Search over biaxial strain in the (001) plane for a prescribed basal-plane product of resistivity and mean free path of YS (rock salt)

The aim here is to find the biaxial strain in the (001) plane for which YS (rock salt) has a basal-plane product of resistivity and mean free path of 9.83 ×10⁻¹⁶ Ω m², to within 0.03 ×10⁻¹⁶ Ω m². Calculations were carried out with the unnamed code at the r2SCAN level. Runs are available at -1.6, -0.8, +0.8 and +1.6 % and at no other settings.

At −1.6 %, the calculated value is 9.70 ×10⁻¹⁶ Ω m².

Since the first run was made at an extreme setting and the value obtained was too low, the remaining settings all lie on one side. Of these, −0.8 % is the next, and it gives 9.83 ×10⁻¹⁶ Ω m².

This lies within the tolerance, and the search ends here.